Among 11 crystals that contain fluorine, we look for one whose band gap comes to 19.0 eV, with a tolerance of 0.3 eV. We compute the band gap candidate by candidate, using Hartree–Fock in the unnamed plane-wave code.

The table below lists the known mean atomic mass of each candidate.

| candidate | structure | mean atomic mass (u) |
|---|---|---|
| KMgF3 | cubic perovskite | 24.1 |
| KZnF3 | cubic perovskite | 32.3 |
| PbF2 | fluorite | 81.7 |
| SrMgF4 | Cmc2_1 | 31.3 |
| RbZnF3 | cubic perovskite | 41.6 |
| HgF2 | fluorite | 79.5 |
| ZnF2 | rutile | 34.5 |
| TlF | Pbcm | 111.7 |
| BeF2 | P3_121 | 15.7 |
| SrF2 | fluorite | 41.9 |
| CaZnF4 | I4_1/a | 30.2 |

For crystals that contain fluorine, earlier results link a higher mean atomic mass to a smaller band gap in most cases, and this guides the choice.

The first candidate is BeF2, and its band gap is 20.6 eV. Since the last value is too high, the next candidate is SrMgF4, with a higher mean atomic mass of 31.3 u. We obtain 18.9 eV. That is close enough to 19.0 eV, and the search ends with this crystal.